We have 12 crystals that contain lanthanum, and we want to find one with an electronic permittivity of 7.4, within 0.1. The electronic permittivity is calculated with PBE in VASP 6.6.1, one candidate at a time.

Earlier calculations give us the band gap of every candidate. These values are collected in the following table.

| candidate | structure | band gap (eV) |
|---|---|---|
| LiLaTi2O6 | P4/mmm | 1.99 |
| La3LuCl4O4 | I4mm | 4.18 |
| LaCl3 | P6_3/m | 3.76 |
| LaLu3Cl4O4 | I4mm | 4.33 |
| NaSrLaTi4PbO12 | P-42m | 1.71 |
| LaAlO3 | Imma | 3.82 |
| LaCuSO | P4/nmm | 1.69 |
| KLaZr2O6 | P4/mmm | 3.05 |
| LaScAl2O6 | R32 | 3.72 |
| LiLaSO | P4/nmm | 3.17 |
| LaTaO4 | P-4m2 | 2.05 |
| NaSr2LaTi4O12 | P-42m | 1.85 |

When we choose among the candidates, a pattern from earlier results helps. In crystals that contain lanthanum, those with a larger band gap mostly have a lower electronic permittivity. We start with LaScAl2O6, whose electronic permittivity comes out as 4.7. Since the value is too low, a crystal with a smaller band gap is chosen next. This is NaSrLaTi4PbO12, with 1.71 eV, and it gives 6.9. Too low, so next comes LaCuSO with a smaller band gap of 1.69 eV, giving 7.4. That is within the tolerance, which means we have found the crystal we wanted.